We sought which of 13 crystals that contain sulfur has a minimum direct gap of 3.62 eV, within 0.10 eV, calculating the minimum direct gap one candidate at a time with HSE06@PBE in GPAW 26.7.0. Prior to these calculations, all structures were relaxed with PBEsol.

The following table lists the mean atomic mass, already known, for each of the candidates.

| candidate | mean atomic mass (u) |
|---|---|
| Ta2S5 (Pmmn) | 74.6 |
| Cs2MgS2O6 (R-3m) | 40.9 |
| ZnPbSeS (R3m) | 95.9 |
| GePbSeS3 (P1) | 75.8 |
| SiGeSnS6 (P2) | 45.8 |
| Mg4Pb4SeS7 (Cm) | 76.8 |
| Li2S (Pnma) | 15.3 |
| Mg6WSO12 (R-3) | 27.7 |
| Al3GaS6 (R-3) | 34.3 |
| MgZnS2 (R3m) | 38.5 |
| Mg3Sn3SeS5 (P3m1) | 55.7 |
| Ag2S (Pn-3m) | 82.6 |
| ZrHf3S8 (P-42m) | 73.6 |

The choice among the candidates is guided by earlier results for crystals that contain sulfur, in which a higher mean atomic mass mostly came with a smaller minimum direct gap.

1. A first calculation for Mg4Pb4SeS7 gives 2.25 eV.
2. As the result is too low, Mg3Sn3SeS5 was taken next because of its lower mean atomic mass, 55.7 u, and it gives 0.80 eV.
3. The result for Mg3Sn3SeS5 runs counter to the rule of thumb and lies further from the target, so the mean atomic mass does not settle the matter by itself. With the result below the target, we turned to Li2S, whose mean atomic mass of 15.3 u is lower, and found 5.12 eV.
4. On a linear estimate from the two most recent results, the target corresponds to a mean atomic mass near 29.3 u. The closest remaining candidate is Mg6WSO12, at 27.7 u. Its result is 5.07 eV.
5. With the result above the target, we turned to SiGeSnS6, whose mean atomic mass of 45.8 u is higher, and found 2.11 eV.
6. A linear estimate from the last two results places the target near a mean atomic mass of 36.6 u. The closest remaining candidate is MgZnS2, with 38.5 u. It gives 3.61 eV.

The search therefore ends with this crystal, which is the one that was sought.